## Locating the pressure that yields a desired density for BaF2 (fluorite)

The aim is a density of 5.362 g/cm³ (tolerance 0.030 g/cm³) for BaF2 (fluorite), to be reached by varying the pressure. Calculations use PET-OMAD-S in UPET. Only the settings 0, 2.5, 5, 7.5 and 10 GPa are admissible for the calculations.

Starting from 0 GPa, the calculation gives 4.989 g/cm³. 2.5 GPa is chosen next because the value is too low and pressure raises the density. This run gives 5.180 g/cm³. A linear estimate from the last two points places the target near 4.9 GPa. We run the closest setting, 5 GPa, and obtain 5.364 g/cm³. This lies within the tolerance, and the search ends after three runs.